The question is at which biaxial strain in the (001) plane the in-plane stress of KLaZr2O6 (Pmma) reaches 2.264 GPa, within 0.400 GPa. Calculations with PBE in VASP are used to answer it. No settings other than -1.5, -0.75, +0.75 and +1.5 % can be run.

A first run at -1.5 % gives -4.287 GPa.

Because more stretching needs more tensile stress, the search can respond to a value that is too low in a definite way. It continues with -0.75 %. That run gives -2.103 GPa.

Drawing a straight line through the two latest points places the target near +0.75 %. The run is made at +0.75 %, the nearest available setting, and gives 1.993 GPa.

With this value the target is reached within the tolerance. The search is complete.